The aim here is a mean nearest-neighbour distance of 2.472 Å for ZnCd4HgS6 (Cm), to within 0.003 Å, by adjusting the pressure. Each trial is a calculation with PBE in VASP 6.6.1. The calculations can only be carried out at a fixed set of settings, namely 0, 1, 2, 3 and 4 GPa.

We begin at 0 GPa, which gives 2.499 Å. It is known that pressure usually brings the atoms closer together. Because the result obtained so far is too high, the next run uses 2 GPa, and it yields 2.472 Å. With this, the target of 2.472 Å is met within the tolerance, and no further runs are needed.